**Finding the biaxial strain in the (001) plane that gives Zn2SeS (P-4m2) a chosen volume per atom**

The question was at which biaxial strain in the (001) plane the volume per atom of Zn2SeS (P-4m2) reached 20.641 Å³, within 0.020 Å³. We answered it with PBEsol calculations in VASP 6.6.1. The answer had to come from runs at -2.4, -1.6, -0.8 and 0 %. Those were the only settings allowed.

The search began at -1.6 %, which gave 20.496 Å³. The current value was too low. The next step followed from the fact that stretching a crystal usually gives it more volume. We chose 0 %. It gave 20.776 Å³. The linear estimate from the last two runs was about -0.77 %. The nearest setting we could use was -0.8 %. There the value was 20.639 Å³. That fell within the tolerance. No further run was needed.